# Searching among crystals that contain tantalum for a chosen band gap

The search covers 9 crystals that contain tantalum. The target is a band gap of 0.811 eV with a tolerance of 0.100 eV, and each candidate is calculated singly with LDA in Quantum ESPRESSO. All calculations start from structures that had been relaxed with HSE06.

The mean atomic mass is already known for every candidate. The table below lists it.

```
candidate,structure,mean atomic mass (u)
ScZrTaO6,P4_2nm,46
SrTaNO2,P4mm,63
Sr2TaAlO6,Fm-3m,48
BaTaNO2,P4mm,73
LiTaSe3,R3c,85
Li2TaNbSe6,R3,76
YTaO4,C2/c,56
CaTaNO2,P4mm,53
TaCd2N3,C2/m,75
```

Earlier work on crystals that contain tantalum links the mean atomic mass to the band gap inversely. Where the mean atomic mass is higher, the band gap mostly falls. This guides the selection. For the first candidate, YTaO4, the band gap is 4.033 eV. The target lies below this value. The next crystal should have a higher mean atomic mass, and LiTaSe3, at 85 u, is chosen. Its result is 0.793 eV. This crystal is therefore the one sought, and the search ends.